# Setting the volume per atom of BiSbTe3 (R3m) through the biaxial strain in the (0001) plane

At what biaxial strain in the (0001) plane does the volume per atom of BiSbTe3 (R3m) reach 32.29 Å³, to within 0.02 Å³? This is answered with a series of CHGNet 0.3.0+D3(BJ) calculations in the chgnet package. The permitted settings are fixed at -2.25, -1.5, -0.75 and 0 %, and no other values can be requested.

Starting at 0 % gives a value of 32.49 Å³.

Because stretching a crystal usually gives it more volume and the current value is too high, the workflow selects -0.75 % as the next setting. It returns 32.40 Å³.

A straight line through the last two runs reaches the target at about -1.67 %. The nearest available setting is -1.5 %, which gives 32.29 Å³.

The run at -1.5 % gives 32.29 Å³, which is close enough to 32.29 Å³. In total, three runs were needed.